GaIn5P6 (Pm): finding the right share of P replaced by As for a target Young's modulus

This search looks for the share of P replaced by As that brings the Young's modulus of GaIn5P6 (Pm) to 71 GPa (tolerance 1 GPa). Calculations use MACE-MPA-0+D3(BJ) in MACE 0.3.16. The available settings are limited to 33.3, 50, 83.3 and 100 %, and the answer must be sought among these.

We started at 100 % and got 57 GPa. First run was at the edge of the available settings, and the value fell short. That leaves only settings on one side to try. Running 50 % next: 67 GPa. From a straight line through the two latest results, the target should be near 30 %. At 33.3 %, the closest option, the result is 71 GPa. Close enough to 71 GPa, so we're done.